Among 14 crystals that contain tin, we searched for one with a maximum zone-centre phonon frequency without LO shift of 1139 cm⁻¹, within 20 cm⁻¹, calculating the maximum zone-centre phonon frequency without LO shift with PBEsol in the unnamed code for one candidate at a time.

Earlier calculations had provided the mean nearest-neighbour distance for every candidate, as summarised in the following table.

| candidate | mean nearest-neighbour distance (Å) |
|---|---|
| CoCuSn2 (P-3m1) | 2.545 |
| Ni3Sn2Sb (P6/mmm) | 2.608 |
| InAuSn (half-Heusler) | 2.858 |
| Sr2MnSnO6 (P-3m1) | 2.053 |
| Hg2SnS3 (P-3m1) | 2.752 |
| MgSnPbBr6 (P312) | 2.760 |
| SrTa2SnO6 (P4/mmm) | 2.170 |
| HfSnSe4 (Imma) | 2.676 |
| Si3Ge6SnPb2 (P31m) | 2.512 |
| InAuSn (I4/mmm) | 2.840 |
| SnSiO4 (C2/m) | 1.696 |
| Si3Sn2Pb3 (P3m1) | 2.732 |
| Sr4GeSnO8 (C2/m) | 2.081 |
| Sn2Se3S (Fmm2) | 2.559 |

For crystals that contain tin, earlier results indicated that the maximum zone-centre phonon frequency without LO shift was mostly lower when the mean nearest-neighbour distance was larger. The choice of candidates followed this trend.

1. For MgSnPbBr6, calculated first, the maximum zone-centre phonon frequency without LO shift came out as 201 cm⁻¹.
2. As the result was too low, Sr2MnSnO6 followed, with a smaller mean nearest-neighbour distance of 2.053 Å. It gave 644 cm⁻¹.
3. To raise the result, we selected SnSiO4, whose mean nearest-neighbour distance of 1.696 Å was smaller, and obtained 1141 cm⁻¹.

The candidate SnSiO4 met the target of 1139 cm⁻¹ with 1141 cm⁻¹, after three runs.